**Tuning of the electron affinity of AlP (zinc blende) by thickness of a film with (110) faces**

The thickness of a film with (110) faces at which the electron affinity of AlP (zinc blende) reaches 4.48 eV within 0.04 eV is sought. It is determined by PBEsol calculations with ABINIT. Only 3.9, 7.7, 11.6 and 15.5 Å are supported as settings for new runs.

A first run is made at 3.9 Å, giving 3.86 eV.
A result below the target was obtained at the very first setting, which lay at one end of the range. Only one direction was therefore left open, and 7.7 Å was run next, giving 4.49 eV.
This result lies within the tolerance of the target value, so no further runs were made.